We ask which of 9 crystals that contain thallium has an effective electron mass of 0.59 mₑ, within 0.02 mₑ, and calculate the effective electron mass one candidate at a time with PBEsol in VASP. Each candidate already has a calculated band gap, shown in the table.

```
candidate                  band gap (eV)
CaGaTlN2 (Cm)                       0.58
TaTl3O4 (I-43m)                     2.45
CsRbTl2Cl6 (F-43m)                  0.69
RbTl2BiI6 (Fm-3m)                   2.49
Y2GaTlO6 (R3)                       1.60
Ba2TlPCl2 (P-6m2)                   0.61
TlPbI3 (cubic perovskite)           1.08
Li2TlBiCl6 (Fm-3m)                  1.41
Y2Tl2Te3S (Cm)                      0.77
```

Among crystals that contain thallium, a larger band gap mostly goes with a larger effective electron mass, according to earlier results. The search uses this to pick the next candidate.

Our first calculation, on TaTl3O4, returns 0.44 mₑ. Since the value lies below the target, we choose a larger band gap and calculate RbTl2BiI6 (2.49 eV), which gives 0.59 mₑ. With this result the search finds its crystal and stops after two runs.